# Finding the share of In replaced by Al at which InN (zinc blende) reaches a wanted Poisson's ratio

This search targets a Poisson's ratio of 0.2961 (within 0.0020) for InN (zinc blende), varying the share of In replaced by Al. All runs use PBE in Quantum ESPRESSO 7.5. Runs can be performed at 25, 50, 75 and 100 %, but not at any intermediate setting.

A first run at 50 % gives 0.2818. The result falls short of the target, and with one point the direction is unclear. At 75 % we obtain 0.2660. Drawing a straight line through the latest two points puts the target near 27 %. At 25 %, the closest setting, the result is 0.2948. This is within the tolerance, so the search ends here after three runs.